We screen 11 crystals that contain silicon for an effective electron mass of 0.36 mₑ, within 0.01 mₑ, calculating one candidate after another with PBEsol in GPAW.

The band gap of each candidate is known from earlier calculations:

```
candidate   structure  band gap (eV)
ZnSiO3           Imm2          2.513
HfSi2SnO8        Pmmm          1.938
Mg2SiSnAs4        I-4          1.034
SiGeAs2O         P2_1          0.615
SiGe3O8           R-3          1.606
Si2Ge3Sn       C222_1          0.361
Si3SnO8          Pmmm          3.058
SrSi2            Pnma          0.473
ZrHfSiSnO8       Pmmm          1.642
SiO2            I-42d          5.798
K3SiCl7        P4/mbm          3.233
```

The choice is guided by earlier results for crystals that contain silicon: where the band gap is larger, the effective electron mass is mostly larger as well.

The effective electron mass of SiGe3O8, the first candidate, comes out as 0.21 mₑ.

To raise the result, ZnSiO3 is chosen for its larger band gap of 2.513 eV. It gives 0.33 mₑ.

The last two results, joined by a straight line, point to a band gap of about 2.740 eV. The nearest candidate left is Si3SnO8 (3.058 eV), which gives 0.35 mₑ.

This lies within tolerance, so this crystal is the one sought.